**Screening crystals that contain platinum for a set density of states near the Fermi level**

We search 10 crystals that contain platinum for a density of states near the Fermi level of 0.665 states/eV per atom, allowing 0.030 states/eV per atom either way. One candidate at a time, the density of states near the Fermi level is calculated with PBE in VASP. Here are the values of mean nearest-neighbour distance for the candidates, known from earlier calculations.

```
candidate    structure  mean nearest-neighbour distance (Å)
Al4NiCu2Pt        Pmm2                               2.5491
MnPdPt2           P4mm                               2.7181
PtGe         NiAs type                               2.6168
MnFePt2           Pmmm                               2.7015
AgPt3       Cu3Au type                               2.8257
PtRu2        CdI2 type                               2.6374
Ni2PtSi6         P-3m1                               2.3635
Al4Ni2PtRu        R-3m                               2.5399
AlInPt5         P4/mmm                               2.6154
Al6CoPt          P-6m2                               2.4656
```

Earlier results show that, for crystals that contain platinum, the density of states near the Fermi level is mostly higher where the mean nearest-neighbour distance is larger. This is the rule we use to pick candidates.

The search opens with Al4Ni2PtRu, whose calculated density of states near the Fermi level is 0.578 states/eV per atom. We are too low, which points to a crystal with a larger mean nearest-neighbour distance. With 2.5491 Å, Al4NiCu2Pt fits, and it gives 0.246 states/eV per atom. With Al4NiCu2Pt we ended up further from the target, contrary to the rule of thumb. Clearly mean nearest-neighbour distance does not decide everything, and we continue. We are too low, which points to a crystal with a larger mean nearest-neighbour distance. With 2.7181 Å, MnPdPt2 fits, and it gives 1.116 states/eV per atom. A linear estimate from the last two results suggests a mean nearest-neighbour distance of roughly 2.6305 Å. PtRu2, with 2.6374 Å, is the nearest candidate left, and its result is 1.061 states/eV per atom. We are too high, which points to a crystal with a smaller mean nearest-neighbour distance. With 2.6154 Å, AlInPt5 fits, and it gives 0.651 states/eV per atom. This crystal matches the target of 0.665 states/eV per atom, so the search ends after five runs.